## Which pressure gives the wanted lattice parameter a for Ba3ZnP2O (P4/mmm)

Target: a lattice parameter a of 4.3882 Å for Ba3ZnP2O (P4/mmm), within 0.0090 Å. The setting to vary is the pressure. All runs use PBEsol in VASP 6.6.1. Settings are fixed in advance. They are 0, 1.5, 3 and 4.5 GPa, and runs are possible at these only.

A first calculation at 0 GPa gives 4.5115 Å. The value so far is too high. It is known that pressure usually shortens the lattice parameters. The next setting is therefore 3 GPa. It gives 4.3880 Å. The target is met. The search ends here, after two runs.